The aim is to find the biaxial strain in the (010) plane at which AlGaSbP (Pmm2) has a band gap of 0.313 eV, within 0.010 eV. The runs use PW91 in PySCF. Before the calculations, all structures were relaxed with PBEsol. Runs can be made at -2, -1, 0, +1 and +2 % only.

The search starts at 0 %. This gives 0.271 eV.

This lies below the target. To find the direction, a run at +2 % follows. It yields 0.000 eV.

The last run moved further from the target. The search turns to −1 %. This yields 0.307 eV.

The value is within the tolerance of the target, so the search stopped.